Calculations with PBE in the unnamed code are run on 9 crystals of space group Fddd in turn. The aim is a volume per atom of 16.5 Å³. The tolerance is 1.0 Å³.

For all candidates, the mean atomic mass is known in advance. It is listed in the following table.

```
candidate,mean atomic mass (u)
Rb,85
Cr,52
TiGe2,64
Sr2P,69
LiH2,3
BN,12
WSi2,80
TiSi2,35
TiC2,24
```

Among crystals of space group Fddd, a higher mean atomic mass mostly goes with a larger volume per atom. The search uses this to choose the next candidate. The search begins with TiC2, which gives a volume per atom of 8.8 Å³. Since the value is too low, the next crystal needs a higher mean atomic mass. TiSi2 has a mean atomic mass of 35 u. Its calculated value is 14.2 Å³. The result lies below the target. The search moves to a higher mean atomic mass. The next candidate is Cr, with 52 u. It yields 11.8 Å³. The result for Cr moved away from the target, against the rule of thumb. So the mean atomic mass is not all that counts. The search continues. Since the value is too low, the next crystal needs a higher mean atomic mass. TiGe2 has a mean atomic mass of 64 u. Its calculated value is 16.2 Å³. The target of 16.5 Å³ is met by this crystal. The search stops after four runs.